### How the mean nearest-neighbour distance of TiNiSi2 (P4/mmm) responds to strain along [001] under uniaxial stress

The target is a mean nearest-neighbour distance of 2.5843 Å for TiNiSi2 (P4/mmm), with a tolerance of 0.0010 Å. The setting varied is the strain along [001] under uniaxial stress. Each run uses PBEsol in VASP. Runs were possible only at the settings 0, +0.8, +1.6 and +2.4 %.

At 0 %, the calculation yields 2.5711 Å.

The value obtained so far is too low. Since stretching a crystal usually moves its atoms apart, the search moves to +1.6 %. This run gives 2.5838 Å.

The result falls within the tolerance. In total, the search took two runs.